For ZnAuP3 (C2/m), the strain along [100] under uniaxial stress was varied to bring the density to 6.233 g/cm³, within 0.005 g/cm³. Each run was a SevenNet-0 calculation in SevenNet 0.13.0. Runs were possible only at the settings -3, -1.5, 0, +1.5 and +3 %, so the calculations were limited to these values.

The first setting tried was +3 %, and the result was 6.181 g/cm³.

At this point the value was too low. From physics, stretching a crystal usually lowers its density. Following this, +1.5 % was run next and gave 6.208 g/cm³.

From a straight line through the two most recent runs, the target lay at about +0.1 %. The next run was made at 0 %, the nearest available setting, and gave 6.232 g/cm³.

This was within the tolerance of the target, so the search ended.